Among 14 crystals that contain zinc, we look for one with a band gap of 1.93 eV, within 0.10 eV, calculating the band gap with PBE0@PBE in GPAW for one candidate at a time. The crystal structures had been relaxed with PBEsol before these calculations.

Below, the candidates are listed together with their known mean atomic mass.

```
candidate    structure  mean atomic mass (u)
Na4Mg3ZnAs4      I-42m                 44.16
ZnCdMo2O8           P2                 41.47
ZnCd3HgTe5          Cm                124.12
Sr2ZnTeO6         C2/m                 46.42
Zn3CdTe2S2        Cmm2                 78.48
ZnO           wurtzite                 40.69
MgZnCd2Se4      P222_1                 78.80
Mg2ZnCdO4        P-4m2                 36.30
ZnCdTe2           P3m1                108.25
Zn3CdTe4        P6_3mc                102.37
Zn2SiGeN4           Pc                 35.94
ZrZnO3             R3c                 40.92
MgZn2O3         P6_3mc                 33.84
ZnGa2O4         spinel                 38.40
```

Earlier results for crystals that contain zinc show that those with a higher mean atomic mass mostly have a smaller band gap, and we use this to guide the choice among them.

For ZnCdMo2O8, the first candidate, we obtain 4.72 eV.

This is too high, so we turn to a crystal with a higher mean atomic mass: ZnCdTe2, whose mean atomic mass is 108.25 u. It gives 2.27 eV.

The last two results, joined by a straight line, suggest a mean atomic mass of about 117.52 u. Among the remaining crystals, ZnCd3HgTe5 with 124.12 u is closest. Its result is 1.86 eV.

The result falls within the tolerance, so this is the crystal the search was after.